The task is to find the strain along [0001] under uniaxial stress that brings the volume per atom of Li2Ta3MnO8 (R3m) to 11.784 Å³, within 0.010 Å³. Each run is a calculation with PBE in SIESTA 5.4.2. The choice of setting is limited. A run can be made at 0, +1, +2 and +3 % only.

A first calculation at 0 % yields 11.720 Å³.

So far the result is too low. It is known that stretching a crystal usually gives it more volume. The search therefore moves to +1 %. The value there is 11.780 Å³.

With 11.780 Å³ at +1 %, the target is met. The search is finished after two runs.